The question is at which strain along [001] under uniaxial stress the uniaxial stress of CdS (zinc blende) reaches 2.438 GPa, within 0.300 GPa. Calculations with Stillinger-Weber in LAMMPS answer it. Runs are available only at -3, -1.5, +1.5 and +3 %.

Starting at −1.5 %, the calculation gives −1.332 GPa. The last result was too low. The next setting was chosen on the side indicated by a known effect. That effect is that more stretching needs more tensile stress. With +3 %, the value is 2.630 GPa. The search finished after two runs. The last result is within the tolerance. An exact value of 2.438 GPa would lie at about +2.78 %, by interpolation between the runs.